The target is a minimum direct gap of 2.4 eV, within 0.1 eV, among 15 crystals that contain magnesium. Calculations with PBEsol in VASP were done for one candidate at a time.

For each of the candidates, the volume per atom is known from previous calculations. These values are given below.

```
candidate,volume per atom (Å³)
MgZn3Se4 (R3m),23.326
MgZn5S6 (P3m1),19.755
Mg3ZnSe4 (P-6m2),23.779
Mg3Sc2Al3InO12 (Cm),10.923
MgWN2 (P6_3/mmc),9.642
Mg2CdSnO4 (Imm2),16.006
Mg3ZnSe4 (Cmmm),19.776
Mg4AsBr5 (P-62m),28.666
Mg2ZnCdS4 (P4mm),17.718
Mg2NCl (R-3m),13.849
Mg2ZrTiO6 (P4mm),13.126
LaMgAlO4 (Aem2),12.994
MgZn2Te3 (Imm2),29.730
BaMgF4 (R-3m),14.748
MgHg7O8 (Cm),16.153
```

The choice of candidates was guided by earlier results for crystals that contain magnesium, in which a larger volume per atom is mostly accompanied by a smaller minimum direct gap. The search started with MgZn5S6, giving a minimum direct gap of 2.2 eV. The value is below the target, so the next candidate has a smaller volume per atom. This is Mg2ZnCdS4 (17.718 Å³), which gives 1.3 eV. Contrary to the rule of thumb, Mg2ZnCdS4 is further from the target, so other factors besides the volume per atom must play a part. The search continues. Since the result is too low, I moved to LaMgAlO4, whose volume per atom is smaller at 12.994 Å³, and this gives 2.6 eV. The last two results give a linear estimate of about 13.721 Å³ for the volume per atom. Among those left, Mg2NCl comes nearest at 13.849 Å³, and its result is 2.4 eV. The result is within the tolerance of the target, which means this is the crystal being looked for. The search took four runs.